Among 9 crystals that contain platinum, one with a mean nearest-neighbour distance of 2.47 Å is sought. The tolerance is 0.03 Å. Calculations use optB88-vdW in CP2K and cover one candidate per run. The table lists the known mean atomic mass of each candidate.

```
candidate  structure  mean atomic mass (u)
HfPtS4          P2/m                  83.6
PtSiSnC          R3m                  88.5
PdPtTeS          R3m                 115.3
Cs2PtI3F3       Fmm2                  99.8
CoPtO2          R-3m                  71.5
PtPbTeSe      P4/mmm                 152.2
TaPtTe4         P2/m                 147.7
PtSeS          P-3m1                 102.0
Pt2TeSe2S       P3m1                 118.0
```

Guide for the search: earlier results for crystals that contain platinum. In these, the mean nearest-neighbour distance is mostly larger where the mean atomic mass is higher.

The first calculation is for PtPbTeSe. The result is 2.94 Å. Since the value is too high, PtSeS follows. Its mean atomic mass of 102.0 u is lower. The calculation gives 2.48 Å. The tolerance is met. This crystal is the result of the search.